Among 12 crystals of space group C2/m, one with a formation energy of -1.80 eV/atom, within 0.09 eV/atom, is sought. Calculations use r2SCAN in the unnamed plane-wave code, for one candidate at a time. Earlier calculations give the volume per atom of each candidate. The table lists these values.

| candidate | volume per atom (Å³) |
|---|---|
| HfTi5W2C8 | 10.46 |
| HfMoO5 | 14.32 |
| AlGa2Cu3S6 | 19.00 |
| SiGeO4 | 9.43 |
| Sr2CaMgCu4Sb4 | 23.72 |
| Na2Cu2TeO6 | 12.27 |
| In2Ge2O7 | 12.97 |
| Sr2CaMgCu4As4 | 20.21 |
| ReW7 | 15.77 |
| FeRu5Sn6 | 19.50 |
| Sr2CaMgCu4P4 | 18.70 |
| Sc3InN4 | 11.69 |

In earlier results for crystals of space group C2/m, the volume per atom and the formation energy mostly rise together. A larger volume per atom thus points to a higher formation energy. This guides the choice.

The search begins with AlGa2Cu3S6, which gives a formation energy of -0.62 eV/atom. The result is too high. We turn to a smaller volume per atom and choose In2Ge2O7 (12.97 Å³). It yields -1.84 eV/atom. This is the crystal that was looked for. The search took two runs.